Among 10 crystals of two elements, one with an effective electron mass of 1.03 mₑ within 0.04 mₑ is sought. LDA calculations in VASP, one candidate at a time. Crystal structures relaxed with PBE+D3(BJ) before these calculations.

Earlier calculations give the band gap of each candidate:

```
candidate  structure  band gap (eV)
NbCl4           C2/m           0.87
InS           P6_3mc           0.54
GaS         P6_3/mmc           1.36
Se8S              P1           0.48
MoSe2            R3m           0.67
GeF2            Pnma           3.99
GaSe          P6_3mc           0.58
AlS           P6_3mc           1.30
Se2S7             P1           1.32
Sb2Te3          Pnma           0.30
```

The search is guided by earlier results for crystals of two elements: where the band gap is larger, the effective electron mass is mostly larger as well.

First candidate: GaS, 0.17 mₑ. Since the result falls short, the next pick has a larger band gap: GeF2 at 3.99 eV, yielding 1.01 mₑ. This crystal is the one looked for, and the search ends here.